Searching among crystals of space group C2/m for a chosen band gap

We want a crystal with a band gap of 3.99 eV, to within 0.20 eV, from a list of 16 crystals of space group C2/m. The calculations, with optB88-vdW in SIESTA, go one candidate at a time.

Here is the formation energy for each candidate, as found in earlier calculations.

| candidate | formation energy (eV/atom) |
|---|---|
| ZrTi3O8 | −3.50 |
| Cd3Ag2Sn | 0.02 |
| Zr2TiSiO8 | −3.32 |
| YAlGaN3 | −1.22 |
| ZrHfO4 | −3.81 |
| LiBiCl4 | −1.65 |
| Ag2Pd3Sn | −0.27 |
| TaNb4P5 | −0.62 |
| TiSiSn2O8 | −2.34 |
| In2Si2O7 | −2.35 |
| NbS2Cl2 | −1.38 |
| MnBiTe3 | −0.08 |
| Li2Au3H6 | 0.02 |
| TiRu3O8 | −1.90 |
| HfO2 | −3.87 |
| Ta5VC6 | −0.70 |

For crystals of space group C2/m, earlier results suggest a useful rule: where the formation energy is higher, the band gap is mostly smaller. This helps decide which candidate to try.

First in line is LiBiCl4, with a result of 2.68 eV.

To bring the value up toward the target, we take In2Si2O7, with a lower formation energy of −2.35 eV/atom. Its result is 2.50 eV.

The result for In2Si2O7 moved away from the target, against the rule of thumb, so the formation energy is not all that counts. The search goes on. To bring the value up toward the target, we take ZrHfO4, with a lower formation energy of −3.81 eV/atom. Its result is 4.03 eV.

This is close enough to the target of 3.99 eV, so this crystal is the one the search was looking for, found after three runs.